The aim is to identify, among 11 films with (110) faces that contain silicon, one with a net spin moment per atom of 1.217 μB (within 0.050 μB), calculating candidates one after another with PBEsol in GPAW.

Each candidate's mean nearest-neighbour distance has been obtained in earlier calculations. The values are summarised in the following table.

| candidate | crystal structure | film | mean nearest-neighbour distance (Å) |
|---|---|---|---|
| FeCoSi(110) | – | 8 Å, Fe at the surface | 2.27 |
| CoNiSiGe(110) | Pmm2 | 6.7 Å | 2.32 |
| MnCdCoSi(110) | P4mm | 5.8 Å | 2.42 |
| Fe3Si(110) | Fm-3m | 7.8 Å | 2.39 |
| CoSi(110) | CsCl type | 7.8 Å | 2.33 |
| CoWSi(110) | – | 8 Å, W at the surface | 2.31 |
| CoCuSi(110) | – | 8 Å, Cu at the surface | 2.25 |
| FeCo2Si(110) | Heusler | 5.9 Å | 2.37 |
| CoMoSi(110) | half-Heusler | 7.8 Å | 2.30 |
| Co5Mo4Si6(110) | – | 9 Å, Mo at the surface | 2.30 |
| CoRuSiGe(110) | P4mm | 6.6 Å | 2.34 |

Earlier results for films with (110) faces that contain silicon show that those with a larger mean nearest-neighbour distance mostly have a larger net spin moment per atom. This trend guided the choice of candidates.

The first candidate is Fe3Si(110), with a calculated net spin moment per atom of 1.438 μB.

The value lies above the target. The search therefore moves to CoRuSiGe(110), whose mean nearest-neighbour distance of 2.34 Å is smaller, and obtains 0.140 μB.

A linear estimate from the last two results places the target near a mean nearest-neighbour distance of 2.38 Å, so FeCo2Si(110), at 2.37 Å the closest among those left, is calculated next. It yields 1.190 μB.

Because this result lies within the tolerance, this crystal is the one sought, identified after three runs.